**A target band gap among crystals that contain nitrogen**

The search asks which of 11 crystals that contain nitrogen has a band gap of 0.72 eV, within 0.06 eV. The band gap is calculated with PW91 in GPAW 26.7.0, one candidate at a time.

The table below shows the mean nearest-neighbour distance of every candidate, as known from earlier calculations.

| candidate | mean nearest-neighbour distance (Å) |
|---|---|
| NbN (WC type) | 2.231 |
| YScAlN3 (P3m1) | 2.226 |
| HfTaCN (P3m1) | 2.237 |
| ScAlN2 (P4/mmm) | 2.161 |
| ScInN2 (P4/mmm) | 2.294 |
| ScGaN2 (P4/mmm) | 2.202 |
| ScGaN2 (R-3m) | 2.187 |
| BN (zinc blende) | 1.568 |
| ScAlN2 (R-3m) | 2.125 |
| MgSnN2 (I-42d) | 2.094 |
| Ga6As5N (P31m) | 2.282 |

Since earlier results for crystals that contain nitrogen show that those with a larger mean nearest-neighbour distance mostly have a smaller band gap, the mean nearest-neighbour distance served as a guide in choosing the next candidate.

For NbN, the first crystal tried, the result is 0.00 eV. The value falls short, so ScAlN2 (R-3m) is calculated next, as its mean nearest-neighbour distance of 2.125 Å is smaller. This gives 0.83 eV. A linear estimate from the last two results suggests a mean nearest-neighbour distance of about 2.139 Å. Among the crystals not yet calculated, ScAlN2 (P4/mmm) is the closest, at 2.161 Å, and its result is 0.76 eV. That result matches the target of 0.72 eV, so this crystal is the one that was sought.